For HfTi2WO8 (Pm), the volume per atom depends on the biaxial strain in the (001) plane. Runs with vdW-DF-C09 in SIESTA find the biaxial strain in the (001) plane that gives 11.201 Å³, within 0.007 Å³. The choice of setting is limited to -0.5, 0, +0.5 and +1 %.

Start at 0 %. The run gives 11.149 Å³. The value is too low. We know that stretching a crystal usually gives it more volume. So we move to +1 %. The result is 11.213 Å³. Between 0 % and +1 % the value crosses the target. A run at +0.5 % follows and gives 11.180 Å³. No setting meets the tolerance. The neighbouring settings +0.5 % and +1 % give results on either side of 11.201 Å³. Neither is close enough. The closest is +1 %, with 11.213 Å³. A straight line between the two results reaches 11.201 Å³ at about +0.82 %.